Target: a lattice parameter a of 2.992 Å (tolerance 0.002 Å) for AlRu (CsCl type), adjusted through the pressure. Method: PBE, VASP. Within this data set, the setting takes the values 0, 2.5, 5 and 7.5 GPa only.

The initial calculation at 0 GPa yields 3.003 Å.
The value obtained so far is too high, and pressure usually shortens the lattice parameters. The search therefore moved to 5 GPa, where the result is 2.980 Å.
Drawing a straight line through the last two points places the target at about 2.4 GPa. The run at 2.5 GPa, the nearest available setting, gives 2.991 Å.
This value lies within the tolerance of the target, and the search stops here.